The question is at which pressure the minimum optical phonon frequency of HfSnSe3S (P3m1) reaches 34.33 cm⁻¹, within 0.70 cm⁻¹. I answered it with PBE+D3(BJ) calculations in GPAW. Runs are limited to 0, 1.5, 3 and 4.5 GPa, and no other settings are available.

I started at 0 GPa and got 24.92 cm⁻¹. Since the first run used an extreme setting and its value was too low, the search can only move one way from there. The next run, with 3 GPa, gave 34.63 cm⁻¹. This one is inside the tolerance, which ends the search.